The task is to find the biaxial strain in the (110) plane at which the density of GaCo (CsCl type) reaches 8.741 g/cm³, within 0.010 g/cm³. SevenNet-0 calculations in SevenNet provide the answer. The setup permits calculations at 0, +1, +2 and +3 % and at no other settings.

A first calculation at +3 % returns 8.651 g/cm³. The current result is too low, and stretching a crystal usually lowers its density. The search therefore tries +1 % next and obtains 8.832 g/cm³.

A linear estimate from the last two results points to roughly +2.0 %, so the next run goes to +2 %, the closest available setting, and returns 8.740 g/cm³. This lies within the tolerance around the target of 8.741 g/cm³, so the search stops after three runs.